Matching a wanted electron affinity among films that contain oxygen

The goal is a crystal with an electron affinity of 2.3 eV, within 0.2 eV, from a pool of 12 films that contain oxygen. Calculations with PBEsol, run in SIESTA 5.4.2, check the candidates one by one. Before these calculations, the crystal structures were relaxed with LDA.

Earlier calculations supply one number per candidate, the band gap:

```
candidate,crystal structure,film,band gap (eV)
TiO2(110),P4_2/mnm,9.7 Å,1.42
LiNbO3(11-20),R3c,5.1 Å,3.51
Al2O3(001),C2/m,10.9 Å,2.89
TaNbO5(100),Pmn2_1,7.6 Å,2.27
ScInO3(11-20),R-3,10.7 Å,2.38
MgSiO3(001),Pnma,4.8 Å,3.56
LaYSc2O6(010),Cm,5.1 Å,3.14
ZrSiO4(110),I4_1/amd,4.6 Å,3.98
LaTaO4(001),P2_1/c,3.8 Å,4.27
HfSiO4(110),I4_1/amd,4.6 Å,4.11
NaNbO3(11-20),R3c,8.1 Å,2.78
Au4S3O3(100),C2,17.1 Å,0.21
```

A pattern from earlier results for films that contain oxygen helps here: those whose band gap is larger mostly have an electron affinity that is smaller.

For LaTaO4(001), the first candidate, the result is 1.6 eV. That is too low, so the next candidate should have a smaller band gap: MgSiO3(001), at 3.56 eV. It gives 2.4 eV. MgSiO3(001) gives 2.4 eV, close enough to 2.3 eV, and the search is complete after two runs.